## Screening of crystals of three elements for a target minimum direct gap

Among 11 crystals of three elements, one with a minimum direct gap of 1.23 eV (tolerance 0.10 eV) is sought. Each candidate is calculated in turn at the HSE06 level in VASP 6.6.1. The input structures were relaxed with PBEsol prior to this work. The table below gives the mean atomic mass for each candidate.

| candidate | mean atomic mass (u) |
|---|---|
| Ba2NCl (R-3m) | 81.03 |
| AlCuS2 (Pmn2_1) | 38.66 |
| GaAlN2 (Pmc2_1) | 31.18 |
| KLiS2 (P6_3/mmc) | 27.54 |
| Mg2TeS (P6_3mc) | 52.07 |
| NaCoO2 (R-3m) | 28.48 |
| ZrGeC2 (P3m1) | 46.97 |
| Al2GaSb3 (P3m1) | 81.49 |
| ScAlN2 (P-4m2) | 24.99 |
| TiGe2O6 (C222) | 32.12 |
| ScAl3N4 (Pm-3m) | 22.74 |

Among crystals of three elements, a higher mean atomic mass has mostly been found together with a smaller minimum direct gap in earlier results. This trend is used to select candidates.

The search starts with AlCuS2, which gives 1.39 eV.

Too high. Moving to a higher mean atomic mass, the next run is ZrGeC2 (mean atomic mass 46.97 u), with a result of 2.00 eV.

The result for ZrGeC2 moved away from the target, contrary to the rule of thumb, so the mean atomic mass is not the only factor. The search continues. Since the value is above the target, Mg2TeS is chosen next for its higher mean atomic mass of 52.07 u. It yields 2.38 eV.

Mg2TeS moved the result away from the target. The mean atomic mass is evidently an incomplete guide, and the search continues. Since the value is above the target, Ba2NCl is chosen next for its higher mean atomic mass of 81.03 u. It yields 1.89 eV.

Above target. Next is Al2GaSb3, with a higher mean atomic mass (81.49 u). Result: 1.28 eV.

With this result the target of 1.23 eV is met. This is the crystal sought.